### Picking a crystal by effective electron mass from among crystals that contain indium

Among 13 crystals that contain indium, we are looking for one with an effective electron mass of 0.232 mₑ, within 0.010 mₑ. We compute the effective electron mass for one crystal after another, using rev-vdW-DF2 in VASP 6.6.1. Each candidate's minimum direct gap is already known from earlier calculations, and the table collects them:

```json
[
  {"candidate": "In2GeBi2S7", "structure": "P-3m1", "minimum direct gap (eV)": 0.9},
  {"candidate": "AlIn2N3", "structure": "Cmcm", "minimum direct gap (eV)": 0.6},
  {"candidate": "ScInH2F2", "structure": "R3m", "minimum direct gap (eV)": 1.3},
  {"candidate": "KInBrCl", "structure": "Amm2", "minimum direct gap (eV)": 2.1},
  {"candidate": "Ga3In3Se4S2", "structure": "Cm", "minimum direct gap (eV)": 0.5},
  {"candidate": "In2Ge2O5", "structure": "P-3m1", "minimum direct gap (eV)": 0.4},
  {"candidate": "InAgBrCl", "structure": "Amm2", "minimum direct gap (eV)": 1.8},
  {"candidate": "InAlN2", "structure": "P3m1", "minimum direct gap (eV)": 0.6},
  {"candidate": "In2Ge4O11", "structure": "P-1", "minimum direct gap (eV)": 0.9},
  {"candidate": "GaInBN3", "structure": "Cmcm", "minimum direct gap (eV)": 0.7},
  {"candidate": "In2B3N5", "structure": "Fmm2", "minimum direct gap (eV)": 2.5},
  {"candidate": "In3Se2S", "structure": "Cm", "minimum direct gap (eV)": 0.3},
  {"candidate": "In2IBr", "structure": "Amm2", "minimum direct gap (eV)": 1.2}
]
```

For crystals that contain indium, earlier results suggest that a larger minimum direct gap mostly goes with a larger effective electron mass. That tells us which candidate to try. The first candidate is ScInH2F2, which gives 0.322 mₑ. The result exceeds the target. The next choice, In2GeBi2S7, has a smaller minimum direct gap of 0.9 eV and gives 0.282 mₑ. Linearly, the last two results point to a minimum direct gap near 0.4 eV. The closest candidate still open is In2Ge2O5 at 0.4 eV, which gives 0.177 mₑ. A straight line through the last two results puts the target at a minimum direct gap of about 0.7 eV. Of the crystals left, GaInBN3 comes closest with 0.7 eV, and it gives 0.232 mₑ. This is the one, so we stop the search here.